**Finding the pressure at which PbO2 (rutile) reaches a target density**

To find the pressure at which the density of PbO2 (rutile) is 9.05 g/cm³, within 0.02 g/cm³, I ran a series of calculations with MACE-MPA-0 in MACE 0.3.16. Runs are possible only at 0, 1.5, 3 and 6 GPa, so that is the set of settings to choose from.

My starting point was 0 GPa, and the result there was 8.91 g/cm³.

Since the value was too low and pressure raises the density, the sensible next step was 3 GPa. It gave 9.16 g/cm³.

A linear estimate from the last two runs gives roughly 1.7 GPa, and since 1.5 GPa is the nearest available setting, I ran that and obtained 9.04 g/cm³.

Since this lies within the tolerance, the search was complete after three runs.